Matching a target minimum direct gap within a set of crystals of space group Cmcm

We search 10 crystals of space group Cmcm for one with a minimum direct gap of 0.56 eV within 0.05 eV, calculating minimum direct gap with LDA in CP2K for one candidate at a time. Input structures were relaxed with rev-vdW-DF2 in a separate step. Prior values of mean atomic mass for every candidate are given in the table below.

```
candidate,mean atomic mass (u)
AlB2P3,24
AlB2As3,46
InB2N3,30
YGaBN3,35
GaInBN3,40
AlGa2N3,35
ScB2N3,18
AlIn2N3,50
YAlBN3,28
AlGaBN3,25
```

The selection is guided by earlier results for crystals of space group Cmcm: in these, the minimum direct gap mostly falls as the mean atomic mass rises.

1. Initial candidate: GaInBN3, with 0.77 eV.
2. Since the result is too high, the next candidate has a higher mean atomic mass. AlB2As3, with 46 u, gives 0.63 eV.
3. Assuming a straight line through the last two results, the target lies at a mean atomic mass of about 49 u. AlIn2N3 (50 u) is closest and yields 0.54 eV.

This is the crystal that was sought, and the search ends.